The aim was a c-axis lattice thermal conductivity at 300 K of 58.3 W/(m K) for SiO2 (rutile), with a tolerance of 3.0 W/(m K), reached by varying the biaxial strain in the (001) plane. All runs were done in UPET at the PET-OMat-S level. Runs were available for -3, -1.5, 0, +1.5 and +3 %, and only for these.

A first run was made at 0 %. It gave 93.9 W/(m K). A second run was made at -1.5 %, because the value was too high and one run did not show the direction. This run gave 108.5 W/(m K).

From the last two runs, a linear estimate placed the target near +3.7 %. Since +3 % was the closest available setting, it was used, giving 57.2 W/(m K). This lay close enough to 58.3 W/(m K), and the search was ended after three runs.